We want the effective hole mass of Mo4Te6SeS (Pm) to be 1.41 mₑ, within 0.01 mₑ, and vary the strain along [010] under uniaxial stress to get there. The calculations use PBE+D3(BJ) in VASP 6.6.1. The calculations are limited to -1, -0.5, 0, +0.5 and +1 %, and no other settings are possible.

A first calculation at 0 % gives 1.34 mₑ.

Too low. One run alone does not tell which way to move, so a second run follows at +1 %, giving 1.23 mₑ.

Drawing a straight line through the last two points puts the target near −0.64 %. We run at −0.5 %, the closest setting, and get 1.41 mₑ.

Since this lies within the tolerance, the setting is accepted and the search ends.